Among 13 crystals that contain niobium, the aim is to find one with a mean nearest-neighbour distance of 2.522 Å, within 0.030 Å, calculating one candidate at a time with PBE+D3(BJ) in GPAW 26.7.0. Already known for all candidates, the mean atomic mass is collected in the table below.

| candidate | structure | mean atomic mass (u) |
|---|---|---|
| NbWTe2Se2 | P3m1 | 115 |
| ScNbS4 | P-6m2 | 44 |
| NbMoTe2Se2 | P3m1 | 100 |
| NbWSe3S | P3m1 | 91 |
| Ti2NbMoS8 | P-6m2 | 45 |
| Nb3VSe4S4 | P-3m1 | 64 |
| NbSbP2Cl2 | P3m1 | 58 |
| NbSbH8 | C2/m | 22 |
| NbPtSe2S2 | P3m1 | 85 |
| Nb2Mo2Te3Se5 | Pm | 96 |
| TaNbH2S6 | R3 | 47 |
| LuNbP2I2 | Pm | 97 |
| Nb4SiTe4 | Pbam | 101 |

Among crystals that contain niobium, a higher mean atomic mass has mostly gone with a larger mean nearest-neighbour distance in earlier results, and the choice of candidates follows this. Starting with NbWTe2Se2, the calculation gives 2.627 Å. To bring the value down, the next candidate is NbMoTe2Se2, whose mean atomic mass is lower at 100 u. The result is 2.623 Å. Next comes NbWSe3S, chosen for its lower mean atomic mass of 91 u because the last result was too high, and it yields 2.521 Å. This crystal is therefore the one that was sought.